# Ga2Tl2Te3Se (Fmm2): volume per atom against strain along [100] under uniaxial stress

Ga2Tl2Te3Se (Fmm2): vary strain along [100] under uniaxial stress until the volume per atom is 28.41 Å³ (tolerance 0.02 Å³). Calculated with PBEsol using VASP 6.6.1. Runs are available only at -1.5, -0.75, 0, +0.75 and +1.5 %.

The first calculation, at 0 %, gives 28.54 Å³. Value so far is too high. Since stretching a crystal usually gives it more volume, the next setting is −1.5 %, which gives 28.36 Å³. Estimate by straight line: −1.08 %. Next run at −0.75 %: 28.45 Å³. Neither −1.5 % nor −0.75 % gives a value within tolerance, although the target of 28.41 Å³ lies between the two results and no setting exists between them. −0.75 % is nearer, at 28.45 Å³. Interpolated setting for the target: about −1.08 %.